### Finding the share of N replaced by As that gives InAlN2 (P3m1) a chosen lattice parameter c

At which share of N replaced by As does the lattice parameter c of InAlN2 (P3m1) come to 22.9881 Å, within 0.3000 Å? Calculations with PET-OMat-S in UPET 0.3.1 answer this. Runs are available only at the following settings: 0, 12.5, 75 and 100 %.

At 75 %, the starting point, the result is 26.2494 Å.

The value is above the target, and a single run cannot tell the direction. A second run at 12.5 % gives 22.8677 Å. At 12.5 % the value is 22.8677 Å, which meets the target of 22.9881 Å. This took two runs in all.